At which biaxial strain in the (001) plane does the mean nearest-neighbour distance of LaAsTe (Pnma) come to 3.0433 Å? We accept results within 0.0020 Å. The calculations use PBE in VASP 6.6.1. Only the following settings are possible for the runs: 0, +1.2, +2.4 and +3.6 %.

The first run is at 0 %. It gives 3.0172 Å. The value so far is too low. We know that stretching a crystal usually moves its atoms apart. So the next run used +2.4 %. It gave 3.0427 Å. This result is within the tolerance. The search took two runs in total.